Finding the thickness of a film with (100) faces that gives Cu2Pt (C2/m) the wanted mean nearest-neighbour distance

We want the thickness of a film with (100) faces at which Cu2Pt (C2/m) has a mean nearest-neighbour distance of 2.552 Å, within 0.002 Å. The calculations for this are done with MEAM in LAMMPS 22 Jul 2025. For this question, the runs are limited to 4, 7.9, 11.9 and 15.8 Å. Other settings cannot be computed here.

The calculation at 4 Å comes first and gives 2.527 Å.
Here is what we know so far: the first run used the end of the range, and its value is too low. The remaining settings all lie on one side of it. Trying 7.9 Å next, we get 2.532 Å.
That was the right direction, but we are still short of the target. Going on to 11.9 Å gives 2.553 Å.
That is close enough to the target of 2.552 Å, so the search stops here after three runs.